Among 9 films with (11-20) faces, one is sought whose ionisation energy is 5.4 eV, within 0.1 eV. Each candidate is calculated in turn, using r2SCAN+D3(BJ) in VASP. The geometry of each crystal was relaxed beforehand, using r2SCAN. The table below lists the band gap of each candidate. These values come from earlier calculations.

| candidate | crystal structure | film | band gap (eV) |
|---|---|---|---|
| CsSbF6(11-20) | R-3 | 11.3 Å | 6.22 |
| MgGeN2(11-20) | R3m | 8.0 Å | 1.05 |
| In2SbAs(11-20) | R3m | 4.5 Å | 1.56 |
| MgHgSe2(11-20) | R3m | 4.3 Å | 2.32 |
| InAs(11-20) | wurtzite | 10.7 Å | 1.14 |
| AlGa2As3(11-20) | P3m1 | 10.0 Å | 1.09 |
| Al2SbP(11-20) | P3m1 | 18.4 Å | 1.00 |
| ZnCdHgTe3(11-20) | P3m1 | 9.0 Å | 1.53 |
| BaSrO2(11-20) | P-6m2 | 9.1 Å | 1.31 |

For films with (11-20) faces, a larger band gap mostly goes with a higher ionisation energy. The search uses this as a guide. The search starts with Al2SbP(11-20). It gives 4.8 eV. This lies below the target. A crystal with a larger band gap is tried next: ZnCdHgTe3(11-20), at 1.53 eV. The result is 5.4 eV. That matches the target. No further crystal needs to be checked.